Candidates from a set of 10 crystals of space group R-3m are calculated one at a time with HSE06@PBE in GPAW, until one shows a band gap of 5.622 eV within 0.200 eV. The structures come from a prior relaxation with rev-vdW-DF2.

Each candidate's mean atomic mass, known in advance, appears in the table below.

\begin{tabular}{lr}
\hline
candidate & mean atomic mass (u) \\
\hline
MgPbI4 & 123.2 \\
Sb2TeSe2 & 105.8 \\
ZnCl2 & 45.4 \\
Hf2CdGeCl12 & 60.5 \\
Pb2SeS & 131.4 \\
Pb3P2O8 & 62.4 \\
CdBr2 & 90.7 \\
HfCdCl6 & 63.0 \\
Bi2TeSe2 & 140.7 \\
CaCl2 & 37.0 \\
\hline
\end{tabular}

Earlier results for crystals of space group R-3m show that those with a higher mean atomic mass mostly have a smaller band gap, and this trend guides the choice among the candidates.

1. Starting with CaCl2, we find a band gap of 6.885 eV.
2. This is too high, so we turn to a crystal with a higher mean atomic mass: Pb3P2O8, with 62.4 u, gives 4.579 eV.
3. The last two results place the target at a mean atomic mass of about 50.9 u on a straight line. Nearest among the remaining crystals is ZnCl2 (45.4 u), which gave 5.595 eV.

This crystal meets the requirement, and no further candidates need checking.